Looking among 8 crystals that contain strontium for a longitudinal speed of sound of 6.3 km/s within 0.1 km/s. Longitudinal speed of sound is calculated for one candidate at a time, with PBEsol in VASP 6.6.1.

From earlier calculations, the candidates have the following volumes per atom.

```
candidate,structure,volume per atom (Å³)
SrZr2PbO6,Cmmm,13.880
Sr2MgSO6,Fm-3m,10.596
Sr4TiSnO8,C2/m,14.110
SrSbH,R3m,25.251
Sr6Li2SbAsO12,R-3,13.459
Sr6SnPbO2,Fm-3m,26.716
Sr3Ga3Si2GeH3,R3,18.256
SrMg,CsCl type,35.267
```

Earlier results for crystals that contain strontium show that those with a larger volume per atom mostly have a lower longitudinal speed of sound. This guides the choice. The first candidate, Sr2MgSO6, gives 7.5 km/s. To bring the result down, Sr3Ga3Si2GeH3 was tried, having a larger volume per atom of 18.256 Å³. It gives 5.0 km/s. The last two results, joined by a straight line, reach the target at a volume per atom of approximately 14.273 Å³. The next candidate is therefore Sr4TiSnO8 (14.110 Å³), giving 6.3 km/s. This crystal lies within tolerance of the target, and the search is complete.